### Search over pressure for a specified mean nearest-neighbour distance of V2CO (R-3m)

The question is at which pressure the mean nearest-neighbour distance of V2CO (R-3m) reaches 2.0293 Å, within 0.0007 Å. Calculations with PBEsol in VASP 6.6.1 are used to answer it. The accessible settings are limited to 0, 1.5, 3 and 6 GPa, and the answer is therefore confined to these values.

A first calculation was made at 0 GPa. It gave 2.0329 Å.

It is known that pressure usually brings the atoms closer together. As the present value is too high, the search moved to 1.5 GPa, which gave 2.0295 Å.

The target is thus met within the tolerance, and the search concludes.